### Tuning the volume per atom of SrLiSn (P6_3/mmc) by share of Sn replaced by Al

For SrLiSn (P6_3/mmc), the question is which share of Sn replaced by Al gives a volume per atom of 27.33 Å³ within 0.02 Å³. Each run is a PBEsol calculation in VASP 6.6.1. The answer is limited to the computed settings, which are 0, 25, 50, 75 and 100 %.

At 25 %, the starting point, the result is 27.41 Å³.

The value is above the target. With one point the direction is unknown, so the next run is at 75 %, giving 27.56 Å³.

Wrong direction: the next run is at 0 %, on the other side, giving 27.32 Å³.

This value is close enough to 27.33 Å³, so no further runs are needed. Total: three runs.